This search looked for the strain along [1-100] under uniaxial stress that brought the refractive index of HfS2 (CdI2 type) to 3.06, with a tolerance of 0.01, using PBE+D3(BJ) in VASP 6.6.1. The set of settings at which runs could be made was restricted to -2, -1, 0, +1 and +2 %.

The search began at 0 %, which gave 3.01. The result was too low. With only one point, the direction was unknown, so +2 % was tried next, and it gave 2.97. A linear estimate from the last two runs put the target at about −2.5 %, so the next run was made at the nearest available setting, −2 %. It gave 3.06. The target was reached at −2 %, with 3.06, after three runs.